To find the strain along [1-100] under uniaxial stress that brings the minimum direct gap of WS2 (R3m) to 2.00 eV within 0.01 eV, a series of LDA calculations was run in FLEUR. All structures had been relaxed beforehand at the HSE06+D3 level. Calculations are, however, available only at -2.4, -1.6, -0.8 and 0 %, so the answer must be drawn from these settings alone.

The first run, at 0 %, gives 1.91 eV. −1.6 % is taken next, because the first run, made at the outermost setting, returned a value that was too low and so left only one direction open. The value at −1.6 % is 2.00 eV. This agrees with the target of 2.00 eV to within the tolerance, and the search ends after two runs.